## Cd3HgTe4 (P-43m) and the pressure needed for a target lattice parameter a

At which pressure does the lattice parameter a of Cd3HgTe4 (P-43m) reach 6.213 Å, within 0.010 Å? Calculations with PET-OMAD-S in UPET 0.3.1 answer this. Each candidate setting must come from this list: 0, 2, 4 and 8 GPa.

At 4 GPa, the calculation returns 6.328 Å. The current value is too high. It is known that pressure usually shortens the lattice parameters, so the search shifts to 8 GPa and finds 6.206 Å. That is within the tolerance, so the search stops here.